# Mean nearest-neighbour distance across crystals that contain phosphorus: looking for a match

Target: a mean nearest-neighbour distance of 2.364 Å, within 0.020 Å, among 11 crystals that contain phosphorus. Calculations are r2SCAN+D3(BJ) in the unnamed plane-wave code, one candidate per run. Known beforehand for all candidates: the mean atomic mass, as follows.

| candidate | mean atomic mass (u) |
|---|---|
| Cs2AuPCl6 (P4/mmm) | 71 |
| PNF2 (Cmc2_1) | 21 |
| GaInAsP (R3m) | 73 |
| Sb2PI (P3m1) | 100 |
| Mg2AsPSe6 (R3) | 63 |
| ZnSnAsP (Cc) | 72 |
| Sr4Bi2PN (Amm2) | 102 |
| As3PTe6 (Cm) | 102 |
| CdP2 (Pna2_1) | 58 |
| AlP (zinc blende) | 29 |
| GaInP2 (P3m1) | 62 |

Among crystals that contain phosphorus, a higher mean atomic mass has mostly gone with a larger mean nearest-neighbour distance in earlier results, so I let that guide the choice.

I started with Sr4Bi2PN and got 2.866 Å. To bring the value down I chose Mg2AsPSe6, whose mean atomic mass of 63 u is lower. Its result is 2.345 Å. Good enough: this crystal meets the target, and it took two runs.